Search over thickness of a film with (100) faces for GeO2 (rutile). Goal: minimum direct gap 2.07 eV ± 0.04 eV. Each run uses PBE+D3(BJ) in Quantum ESPRESSO. Before these calculations, all structures had been relaxed with PBEsol. The available settings are limited to 4.4, 8.9, 13.3 and 17.7 Å.

Run 1 at 8.9 Å yields 2.29 eV.

Since the value is too high and a single run gives no direction, the next run is at 13.3 Å. Result: 2.05 eV.

This meets the target of 2.07 eV within tolerance, so no further runs are needed.